**Selecting among crystals that contain bismuth by formation energy**

The aim is to identify one of 14 crystals that contain bismuth with a formation energy of −1.3681 eV/atom, accurate to 0.0800 eV/atom, and vdW-DF-cx calculations in SIESTA 5.4.2 are carried out candidate by candidate. The table below lists the mean nearest-neighbour distance of each candidate, taken from earlier calculations.

| candidate | mean nearest-neighbour distance (Å) |
|---|---|
| BiAsS2 (P3m1) | 2.7143 |
| BiSb3Te4Se2 (Cm) | 2.9939 |
| InBiO3 (C2/m) | 2.1965 |
| LiCdBi (half-Heusler) | 2.9510 |
| LiBiO3 (R-3) | 2.1201 |
| TaSn2BiO6 (R-3) | 2.1278 |
| GaInBi2 (R-3m) | 3.0174 |
| AlRuBi2O6 (P4/mmm) | 2.0659 |
| BiPTe (P3m1) | 2.8636 |
| YBi (rock salt) | 3.1272 |
| ScFeBi2O6 (C2/m) | 2.0204 |
| AlFeBi2O6 (C2/m) | 2.0027 |
| NaBiSe2 (R-3m) | 2.9906 |
| TaPb2BiO6 (R-3) | 2.1472 |

Among crystals that contain bismuth, earlier results indicate that a larger mean nearest-neighbour distance mostly goes together with a higher formation energy, which served as a guide in selecting the next candidate.

1. The search starts with AlFeBi2O6, for which the calculation gives −1.7688 eV/atom.
2. Because the last value is too low, InBiO3 is chosen next for its larger mean nearest-neighbour distance of 2.1965 Å, yielding −1.4120 eV/atom.

This value matches the target of −1.3681 eV/atom within the tolerance, so this crystal is the one sought.